A crystal with a prescribed effective electron mass from among crystals of four elements

Which of 11 crystals of four elements reaches an effective electron mass of 0.16 mₑ, within 0.03 mₑ? To answer this, I computed the effective electron mass of one candidate at a time with SCAN in VASP. I took the crystal structures from earlier relaxations performed with PBEsol.

From earlier calculations, I compiled the band gap of all candidates, as listed below.

| candidate | structure | band gap (eV) |
|---|---|---|
| Mg2ZrTiO6 | P4mm | 3.358 |
| Mg2TiGeO6 | R3 | 3.710 |
| Ba2TaAlO6 | Fm-3m | 4.030 |
| KScSn2O6 | P4/mmm | 2.079 |
| AlGa2InO6 | R3 | 3.305 |
| Al2In4SbP5 | Pm | 0.601 |
| Al5SbAs3P | Cm | 0.984 |
| Zr2HfSn3N8 | C2/m | 0.451 |
| ScAl2Ga3N6 | P31m | 3.170 |
| HfSnPb2O6 | P4mm | 2.770 |
| Sr3ZrSn2O9 | Cmmm | 3.332 |

For crystals of four elements, previous results indicate that the effective electron mass is mostly larger when the band gap is larger. This guided my selection. My first calculation was for ScAl2Ga3N6, giving 0.24 mₑ. The result lies above the target, which calls for a smaller band gap. I took HfSnPb2O6, at 2.770 eV, and its calculation gave 0.34 mₑ. The calculation for HfSnPb2O6 departs from the rule of thumb, moving away from the target. Other factors besides the band gap evidently play a role. I proceeded with the search. With the result too high, I selected KScSn2O6, which has a smaller band gap of 2.079 eV. It yielded 0.26 mₑ. A straight line through the last two results puts the target at a band gap of about 1.215 eV. Of the remaining candidates, Al5SbAs3P comes closest, at 0.984 eV, and it gave 0.33 mₑ. For Al5SbAs3P the value moved away from the target rather than toward it. The band gap therefore does not account for everything, but I kept using it as a guide. With the result too high, I selected Zr2HfSn3N8, which has a smaller band gap of 0.451 eV. It yielded 0.17 mₑ. This crystal is therefore the one I was looking for.